The question is which of 13 crystals that contain manganese has a net spin moment per atom of 0.56 μB, to within 0.06 μB. The net spin moment per atom is calculated for one candidate at a time with vdW-DF-cx in VASP. From earlier work, the volume per atom of each candidate is as follows.

<table>
<tr><th>candidate</th><th>structure</th><th>volume per atom (Å³)</th></tr>
<tr><td>BaMn2Pb2</td><td>I4/mmm</td><td>26.2</td></tr>
<tr><td>BaMn2In2</td><td>I4/mmm</td><td>25.0</td></tr>
<tr><td>TaMnAlRu</td><td>F-43m</td><td>13.8</td></tr>
<tr><td>MnAl2</td><td>fluorite</td><td>16.8</td></tr>
<tr><td>MnB2</td><td>P6/mmm</td><td>7.5</td></tr>
<tr><td>MnCo</td><td>Cmmm</td><td>10.8</td></tr>
<tr><td>MnNiPtRu</td><td>Pmmm</td><td>12.7</td></tr>
<tr><td>MnFe2Co2Ni7</td><td>P-4m2</td><td>10.7</td></tr>
<tr><td>MnW</td><td>Cmmm</td><td>13.4</td></tr>
<tr><td>MnFe2Co</td><td>Pmmm</td><td>10.9</td></tr>
<tr><td>Mn2GaNiN</td><td>P4/mmm</td><td>10.6</td></tr>
<tr><td>MnCoRuSi</td><td>F-43m</td><td>11.8</td></tr>
<tr><td>MnCo2Si</td><td>Heusler</td><td>10.8</td></tr>
</table>

For crystals that contain manganese, earlier data show a smaller net spin moment per atom mostly accompanying a larger volume per atom. That trend informs which candidate comes next.

First up is MnNiPtRu, which gives 0.69 μB. Above target, hence a candidate with a larger volume per atom: MnW, with 13.4 Å³, giving 0.61 μB. This crystal meets the target of 0.56 μB, so no further candidates need checking.